The minimum direct gap of crystals that contain selenium: looking for a match

We search 9 crystals that contain selenium for a minimum direct gap of 0.4 eV, allowing 0.1 eV either way. One candidate at a time, the minimum direct gap is calculated with MS2 in GPAW.

We already know the mean atomic mass of all candidates, as the following table shows.

```
candidate      structure  mean atomic mass (u)
CaSe           rock salt                  59.5
PbSe           rock salt                 143.1
Rb2Se       antifluorite                  83.3
Zn5CdSe2S4          P3m1                  60.5
GeSnSe4              I-4                  84.5
Cd4TeSeS2             Cm                  90.0
Mg4TeSeS2             Cm                  46.0
Ga4SeC2S             I-4                  51.7
CsAuSe              Cmcm                 136.3
```

When choosing among crystals that contain selenium, it helps that a higher mean atomic mass has mostly gone with a smaller minimum direct gap in earlier results for such crystals. We let this guide the search.

The search opens with Zn5CdSe2S4, whose calculated minimum direct gap is 1.7 eV.

That is too high, so next we take a crystal with a higher mean atomic mass: Cd4TeSeS2, whose mean atomic mass is 90.0 u. It gives 0.8 eV.

Too high. The next candidate should have a higher mean atomic mass, so we pick CsAuSe, with 136.3 u, and get 2.2 eV.

With CsAuSe we ended up further from the target, contrary to the rule of thumb. Clearly mean atomic mass does not decide everything, and we continue. We are too high, which points to a crystal with a higher mean atomic mass. With 143.1 u, PbSe fits, and it gives 0.3 eV.

With that, this crystal meets the target of 0.4 eV, and no further candidates need checking.